# Locating a wanted volume per atom among crystals of three elements

Among 13 crystals of three elements, which one has a volume per atom of 11.085 Å³ to within 0.800 Å³? I find out by calculating candidates one by one with r2SCAN, in VASP 6.6.1. The mean atomic mass of each candidate is already known and is listed below.

```json
[
  {"candidate": "Al5GaAs6", "structure": "Cm", "mean atomic mass (u)": 54.51},
  {"candidate": "W2Si3Ge", "structure": "I4_1md", "mean atomic mass (u)": 87.43},
  {"candidate": "CaCuP", "structure": "P-62m", "mean atomic mass (u)": 44.87},
  {"candidate": "LaGaPt", "structure": "P-62m", "mean atomic mass (u)": 134.57},
  {"candidate": "LaPd2P2", "structure": "I4/mmm", "mean atomic mass (u)": 82.74},
  {"candidate": "Ru4Si3Pb", "structure": "R3", "mean atomic mass (u)": 86.97},
  {"candidate": "CdSiN2", "structure": "R-3m", "mean atomic mass (u)": 42.13},
  {"candidate": "CdSnO2", "structure": "I4mm", "mean atomic mass (u)": 65.78},
  {"candidate": "Zn3CoF8", "structure": "C2/m", "mean atomic mass (u)": 33.92},
  {"candidate": "CdHg2Te3", "structure": "P3m1", "mean atomic mass (u)": 149.40},
  {"candidate": "NaPbSb", "structure": "P4/nmm", "mean atomic mass (u)": 117.32},
  {"candidate": "Zn4CdS5", "structure": "P3m1", "mean atomic mass (u)": 53.42},
  {"candidate": "ZnIn2Te4", "structure": "I-42m", "mean atomic mass (u)": 115.06}
]
```

For crystals of three elements, earlier results show that a larger volume per atom mostly comes with a higher mean atomic mass. This guides my choice among the candidates. I start with LaPd2P2 and obtain 17.630 Å³. Too high. I therefore pick Zn4CdS5, whose mean atomic mass is lower at 53.42 u, and obtain 20.657 Å³. With Zn4CdS5 the value moved the wrong way, which shows that mean atomic mass is not the only factor. I carry on. Since the result lies above the target, I choose a candidate with a lower mean atomic mass. It is Zn3CoF8 (33.92 u), and the result is 11.584 Å³. This is the crystal I was looking for.